Identification of a crystal with a prescribed effective electron mass among crystals that contain nitrogen

Calculations with PBEsol in VASP are performed on one candidate at a time to find which of 11 crystals that contain nitrogen has an effective electron mass of 0.10 mₑ, within 0.02 mₑ.

The following table lists the candidates together with their minimum direct gap, taken from earlier calculations.

| candidate | structure | minimum direct gap (eV) |
|---|---|---|
| YIn4N5 | R-3m | 0.525 |
| Sc5AlGaN7 | Cm | 1.042 |
| YScIn2N4 | C2/m | 1.970 |
| Ga3InN4 | Pm | 0.958 |
| YScIn2N4 | P4mm | 0.564 |
| Ge3N4 | P31c | 2.282 |
| CsNO3 | R3m | 3.179 |
| YSc2Ga3N6 | C2 | 1.717 |
| Al2In2BN5 | I-4m2 | 1.025 |
| CuTeCN | R3m | 1.562 |
| Sc2GaInN4 | Pm | 1.666 |

In earlier results for crystals that contain nitrogen, crystals with a larger minimum direct gap were mostly found to have a larger effective electron mass, and this was taken into account in choosing the next candidate. The first candidate is Ge3N4, for which an effective electron mass of 0.26 mₑ is obtained. This result is too high, so a crystal with a smaller minimum direct gap is taken next: YScIn2N4 (C2/m), with a minimum direct gap of 1.970 eV. It gives 0.21 mₑ. Linear estimation based on the previous two results points to a minimum direct gap of about 1.284 eV. Accordingly, Sc5AlGaN7, with 1.042 eV, is calculated next, giving 0.30 mₑ. Contrary to expectation, the calculation of Sc5AlGaN7 moves the result away from the target. The minimum direct gap is thus not all that counts, and the search is continued. To lower the result, a crystal with a smaller minimum direct gap is selected: Ga3InN4 (0.958 eV). Its calculation yields 0.12 mₑ. The target of 0.10 mₑ is reached within the tolerance, and the search was completed after four runs with this crystal.